We have 10 films with (11-20) faces that contain arsenic and want one whose electron affinity is 2.7 eV, give or take 0.1 eV. The electron affinity is calculated with PBEsol in Quantum ESPRESSO 7.5, one candidate at a time.

From previous calculations we know the mean nearest-neighbour distance for every candidate. Here they are:

| candidate | crystal structure | film | mean nearest-neighbour distance (Å) |
|---|---|---|---|
| GaInAsN(11-20) | – | 7 Å, As at the surface | 2.1545 |
| CaAlAs(11-20) | P3m1 | 7.9 Å | 2.6259 |
| In4AsP2N(11-20) | R3m | 6.1 Å | 2.3844 |
| Cd2AsBr(11-20) | P3m1 | 6.2 Å | 2.6689 |
| K4ZnAs2(11-20) | R-3m | 8.5 Å | 2.8215 |
| SrAs2O6(11-20) | P-31m | 9.8 Å | 1.8772 |
| Al2AsP(11-20) | R3m | 5.9 Å | 2.3684 |
| AlGa4As5(11-20) | R3m | 6.0 Å | 2.4431 |
| In5Sb2As3(11-20) | R3m | 8.9 Å | 2.6629 |
| In5As4P(11-20) | R3m | 8.6 Å | 2.5919 |

In earlier results for films with (11-20) faces that contain arsenic, those with a larger mean nearest-neighbour distance have tended to show a smaller electron affinity, and we use that to choose the next candidate. The first candidate is Cd2AsBr(11-20), and it gives 4.7 eV. Too high. Going to a larger mean nearest-neighbour distance, we tried K4ZnAs2(11-20) (2.8215 Å) and got 2.6 eV. This crystal meets the target of 2.7 eV, which completes the search.